The band gap of CaSO4 (F-43m) should come to 5.450 eV (tolerance 0.007 eV). The pressure is varied, and each setting is calculated with revPBE in PySCF. Before these calculations, all structures had been relaxed using PBEsol. Runs can be done only at 0, 1, 2 and 3 GPa.

Beginning with 0 GPa, the value comes out at 5.350 eV. First run used the outermost setting, and the value was too low. That leaves settings on one side only. Next: 2 GPa, which gives 5.454 eV. That is within the tolerance of the target, so the search stops here.